Tuning the density of Cu2OF2 (I4_1/amd) by strain along [001] under uniaxial stress

At what strain along [001] under uniaxial stress does the density of Cu2OF2 (I4_1/amd) reach 3.778 g/cm³, within 0.008 g/cm³? To be settled by PBEsol calculations in GPAW. The available settings are -2.4, -1.2, 0, +1.2 and +2.4 %. No runs are possible between or beyond them.

Began at 0 % and got 3.753 g/cm³. The result is too low, and stretching a crystal usually lowers its density. Moved to -2.4 % accordingly, which gives 3.797 g/cm³. The last two runs, joined by a straight line, meet the target at roughly -1.4 %. Using -1.2 %, the nearest available, gives 3.756 g/cm³. Between -2.4 % and -1.2 % there is no further setting, and the target of 3.778 g/cm³ sits between them. Neither result is within tolerance. Nearest: -2.4 %, giving 3.797 g/cm³. Interpolating linearly gives about -1.8 %.

All runs described above are listed below in the order in which they were made.

| strain (%) | density (g/cm³) |
|---|---|
| 0 | 3.753 |
| -2.4 | 3.797 |
| -1.2 | 3.756 |